Among 15 crystals that contain lead, I look for one with a band gap of 1.070 eV, within 0.200 eV, calculating one candidate at a time with PBE0@PBE in GPAW 26.7.0. The geometries are those relaxed with PBEsol, a separate step with another method. Each candidate's mean atomic mass, already known beforehand, is in the table below.

```
candidate   structure  mean atomic mass (u)
Ba2PbP2        Cmc2_1                   109
SiPbS3            R3c                    66
Sr3Hf2PbO9      P-3m1                    65
TaAlPb2O6      P4/mmm                    72
Cs2CdPbCl6      Fm-3m                    80
Ba2PbAs2       Cmc2_1                   126
MoPbO4         I4_1/a                    61
RbPb2I5        I4/mcm                   142
MgPbSeS           R3m                    86
SrNb2Pb3O9      P-3m1                    69
Ba2SnPbO6        I4/m                    70
PtPbF6           R-3m                    65
Nb2PbO6            R3                    54
CaPbC2O6          R-3                    37
Pb2TeS           C2/m                   144
```

Among crystals that contain lead, a higher mean atomic mass mostly goes with a smaller band gap, according to earlier results. That guides which candidate I try. First comes Ba2SnPbO6. Its band gap is 1.873 eV. The value is too high. Next is MgPbSeS, with a higher mean atomic mass of 86 u, and it gives 1.803 eV. Since the result lies above the target, I pick Ba2PbP2, whose mean atomic mass is higher at 109 u. It gives 1.206 eV. It falls within the tolerance, so this crystal is the one, found after three runs.